## Adjustment of biaxial strain in the (001) plane for a prescribed minimum optical phonon frequency of SrF2 (fluorite)

For SrF2 (fluorite), the biaxial strain in the (001) plane is to be found at which the minimum optical phonon frequency equals 236.9 cm⁻¹ to within 2.0 cm⁻¹. The question is answered by calculations with LDA, using ABINIT. No settings other than -1.5, 0, +1.5 and +3 % were considered in the calculations.

First, a run at +3 % is performed, giving 212.2 cm⁻¹. A value that was too low was obtained in the first run, which used one of the two extreme settings. The remaining candidates all lay on one side, and +1.5 % was taken next. The result was 224.4 cm⁻¹. By a linear estimate from the last two runs, the target lies at about 0.0 %. The run is made at the nearest available setting, 0 %, and gives 236.8 cm⁻¹. The target 236.9 cm⁻¹ is thereby reached within the tolerance, and no further runs were made.

In the table below, the runs described above are given in chronological order.

\begin{tabular}{lr}
\hline
strain (\%) & min. optical phonon at Γ (cm⁻¹) \\
\hline
3 & 212.2 \\
1.5 & 224.4 \\
0 & 236.8 \\
\hline
\end{tabular}